Screening crystals of space group R3 for a target minimum direct gap

In this example we search 10 crystals of space group R3 for one with a minimum direct gap of 1.7 eV, within 0.2 eV. Each candidate's minimum direct gap is calculated in turn with r2SCAN in GPAW 26.7.0. These calculations start from crystal structures that had been relaxed with another method, namely PBE.

For every candidate we already know the mean atomic mass, as shown in the following table.

| candidate | mean atomic mass (u) |
|---|---|
| CaSc2HfO6 | 40 |
| Zn2GePbO6 | 51 |
| CaSc2ZrO6 | 32 |
| Zn2GeSnO6 | 42 |
| TaNbCu2O6 | 50 |
| Cd2GeSnO6 | 51 |
| Al5InN6 | 28 |
| NaH6SO6F | 12 |
| CaSc2TiO6 | 27 |
| Ga5InN6 | 46 |

We can use earlier results for crystals of space group R3 here: those with a higher mean atomic mass mostly have a smaller minimum direct gap, so this guides the choice.

Our first calculation is for Al5InN6, and it gives 3.4 eV.

That is too high, so we pick a crystal with a higher mean atomic mass: CaSc2HfO6, whose mean atomic mass is 40 u. It gives 5.1 eV.

For CaSc2HfO6, the result moved away from the target, not towards it. The mean atomic mass clearly does not tell the whole story, so the search goes on. We are above the target, so we go to Zn2GePbO6, whose mean atomic mass is higher at 51 u. This gives 0.6 eV.

That is too low, so we pick a crystal with a lower mean atomic mass: Zn2GeSnO6, whose mean atomic mass is 42 u. It gives 1.7 eV.

The result is near enough to 1.7 eV, and this crystal is the one we wanted.